A band gap of 3.89 eV, within 0.20 eV, is sought among 13 crystals of space group C2/m that contain oxygen. For this purpose, the candidates are calculated individually with GPAW at the GLLB-SC level. The structures used here were obtained from a previous relaxation with PBE. The candidates are listed below together with their mean atomic masses, which are known in advance.

```
candidate  mean atomic mass (u)
Sc2Si2O7                   23.5
MgTiCu2O4                  32.9
TiSi3O8                    21.7
TiO2                       26.6
Ti3SiO8                    25.0
Bi4PClO4                   96.6
HfSi3O8                    32.6
GeSn3O8                    46.4
ZrSi3O8                    25.3
TaVO5                      44.6
NaLi3C2O6                  13.7
Mg3Zn2O5                   28.4
Li2AlGaO4                  21.8
```

Among crystals of space group C2/m that contain oxygen, earlier results indicate that the band gap is mostly smaller where the mean atomic mass is higher. This trend was used in selecting candidates.

For NaLi3C2O6, the first candidate, the band gap is calculated to be 8.16 eV. As the value exceeds the target, a candidate with a higher mean atomic mass is chosen, namely GeSn3O8 (46.4 u), which yields 2.48 eV. A linear estimate from the two most recent results points to a mean atomic mass of about 38.3 u. The nearest remaining candidate is MgTiCu2O4, with 32.9 u, for which 2.55 eV is obtained. With the result below the target, TiSi3O8 is selected next for its lower mean atomic mass of 21.7 u. This yields 3.88 eV. As this value lies within the tolerance of the target, the search among the crystals was concluded with this candidate.